The biaxial strain in the (11-20) plane at which BaGaGeH (P3m1) reaches a target minimum optical phonon frequency

At which biaxial strain in the (11-20) plane does the minimum optical phonon frequency of BaGaGeH (P3m1) come to 77.7 cm⁻¹, within 0.9 cm⁻¹? We determine this with PBE+D3 in CP2K. The available settings are 0, +1.5, +3 and +4.5 %, and no others.

At 0 %, the first run yields 95.7 cm⁻¹. A first result above the target at the outermost setting leaves only one direction open. The search therefore turns to +1.5 % and finds 89.8 cm⁻¹. Drawing a straight line through the last two results, we expect the target at about +4.6 %. The nearest setting, +4.5 %, yields 78.2 cm⁻¹. The value falls within the tolerance, and the search concludes here.